### Determination of the biaxial strain in its plane at which Sb2SeS2 (single layer) reaches a specified ionisation energy

The following runs, performed with PBEsol in PySCF, seek the biaxial strain in its plane that brings the ionisation energy of Sb2SeS2 (single layer) to 5.46 eV, with a tolerance of 0.01 eV. The structural parameters on which these values rest were obtained in an earlier relaxation with r2SCAN. Calculations are available only at the following settings: -1.5, 0, +1.5 and +3 %.

The initial setting is 0 %, and the corresponding result is 5.39 eV.

The result lies below the target. To establish the direction of the trend, a second run is performed at +3 %, with the result 5.49 eV.

A linear estimate based on the last two results places the target near +2.1 %. The closest setting that can be used is +1.5 %, and it yields 5.44 eV.

The search ends without a setting that satisfies the tolerance. The results for +1.5 % and +3 %, which are adjacent among the available settings, bracket the target of 5.46 eV, yet both fall outside the tolerance. The nearest result is 5.44 eV, at +1.5 %. A straight line between the two points meets the target at approximately +2.1 %.

The following table records every run discussed here, in the sequence of execution.

| strain (%) | ionisation energy (eV) |
|---|---|
| 0 | 5.39 |
| 3 | 5.49 |
| 1.5 | 5.44 |